Calculations with r2SCAN in VASP are made, one candidate after another, to find which of 8 crystals that contain bismuth reaches a bulk modulus of 31.4 GPa within 5.0 GPa.

The mean nearest-neighbour distance of each candidate, known from earlier calculations, is listed in the table below.

| candidate | structure | mean nearest-neighbour distance (Å) |
|---|---|---|
| KBi2 | cubic Laves | 3.568 |
| Bi2TeO2 | I4/mmm | 2.564 |
| NbFeBi | half-Heusler | 2.618 |
| AlBiO3 | R3c | 1.963 |
| YNiBi | half-Heusler | 2.796 |
| YBiO3 | P3m1 | 2.309 |
| Li3Bi | Fm-3m | 2.910 |
| Nb6BiSb | Pm-3 | 2.710 |

Earlier results for crystals that contain bismuth show that those with a larger mean nearest-neighbour distance mostly have a lower bulk modulus. This guides the choice of candidates. The search begins with YBiO3. Its bulk modulus is calculated to be 126.8 GPa. Since the value is too high, Li3Bi is calculated next, its mean nearest-neighbour distance (2.910 Å) being larger. The result is 29.6 GPa. This crystal is the one sought, and the search concludes after two runs.